Out of 15 crystals that contain scandium, which has a band gap of 2.7 eV, within 0.1 eV? I computed candidates one after another with optB88-vdW in VASP. Geometries come from an earlier relaxation with PBE.

The table gives the mean atomic mass, known beforehand for all candidates.

```
candidate            mean atomic mass (u)
KScHg2F8 (Cm)                        53.1
Sc4Ti3O12 (R-3)                      27.1
Y2Sc3In3N8 (Cmm2)                    48.1
Y2ScAl2In3N8 (Cmm2)                  45.8
Sc5Pb3 (P6_3/mcm)                   105.8
Sc5Ge3 (P6_3/mcm)                    55.3
Sc5Ru3 (P6_3/mcm)                    66.0
ScAl2GaN4 (Pm)                       28.1
Sc4ZrTi2O12 (R-3)                    29.4
Sc2AsPO8 (I-4m2)                     27.0
KScCd2F8 (Cm)                        38.4
ScInO3 (R3c)                         41.6
SrScCu10 (P6/mmm)                    64.0
Y2Sc2AlIn3N8 (P2)                    47.0
Sc6In2CN (Fm-3m)                     52.5
```

Among crystals that contain scandium, those with a higher mean atomic mass have mostly had a smaller band gap in earlier results. That guides which candidate to try.

Y2Sc2AlIn3N8 goes first and gives a band gap of 1.1 eV.

As the value fell short of the target, Sc2AsPO8, whose mean atomic mass is lower at 27.0 u, was calculated next and gave 3.8 eV.

By a linear estimate the target needs a mean atomic mass of about 35.1 u. I ran KScCd2F8 (38.4 u), the nearest remaining, and got 3.6 eV.

Above the target. A higher mean atomic mass is tried with Y2ScAl2In3N8 (45.8 u), which gives 0.2 eV.

Linear estimate: the target sits at a mean atomic mass near 40.4 u. Of the remaining candidates, ScInO3 (41.6 u) is closest, giving 2.7 eV.

It matches 2.7 eV, which ends the search after five runs.